Which of 11 crystals that contain carbon has an elastic constant C44 of 64 GPa, within 7 GPa? To answer this, the elastic constant C44 is computed with PET-OMat-S, using UPET 0.3.1, for one candidate at a time. The table below lists the formation energy of each candidate, taken from earlier calculations.

```
candidate          formation energy (eV/atom)
ZrTaCN (P4/mmm)                         −1.17
TiGeC2 (P6_3mc)                          0.20
VSiC2 (R3m)                              0.07
Ti2Fe4SnC (R-3m)                         0.15
TaNbVC3 (P3m1)                          −0.52
Zr2TaC (P6_3/mmc)                       −0.35
Ta5W2C7 (R-3m)                          −0.38
HfVWC3 (P3m1)                           −0.44
YNbCS (R3m)                             −0.99
HfSi3Ge2C2 (P3m1)                        0.16
TaNb2Cr3C6 (P-6)                         0.13
```

Earlier results for crystals that contain carbon indicate that the formation energy and the elastic constant C44 mostly move in opposite directions. Candidates with a higher formation energy are therefore expected to have a lower elastic constant C44.

For the first candidate, TaNbVC3, the calculated elastic constant C44 is 210 GPa.

Since the result is above the target, a crystal with a higher formation energy is chosen next. This is TiGeC2, whose formation energy is 0.20 eV/atom, and its result is 43 GPa.

A straight line fitted to the previous two results reaches the target at a formation energy of about 0.11 eV/atom. Of those not yet calculated, TaNb2Cr3C6 (0.13 eV/atom) comes nearest and yields 116 GPa.

Because the last result is too high, the search moves to a crystal with a higher formation energy, namely HfSi3Ge2C2 (0.16 eV/atom). The result is 45 GPa.

The value falls short of the target. The next choice is Ti2Fe4SnC, which has a lower formation energy of 0.15 eV/atom, and the calculation gives 46 GPa.

The search ended without a match. Judging from the results so far and the rule that guided the search, the sought crystal should have a formation energy between 0.13 eV/atom and 0.15 eV/atom, but none of the untried candidates falls in that range. The closest result, 46 GPa, belonged to Ti2Fe4SnC.